The question was at which strain along [100] under uniaxial stress the minimum direct gap of ScTaO4 (Cmc2_1) reaches 4.09 eV, to within 0.01 eV. I've tried to answer it with r2SCAN calculations in VASP. The calculations can only be run at -1.2, 0, +1.2 and +2.4 %.

I started at +2.4 %, which gave 4.16 eV. The first run used a setting at one end of the range, and its result was too high. That leaves only the settings on one side, so I tried 0 % next, which gave 4.09 eV. That falls within the tolerance, so no further runs were needed.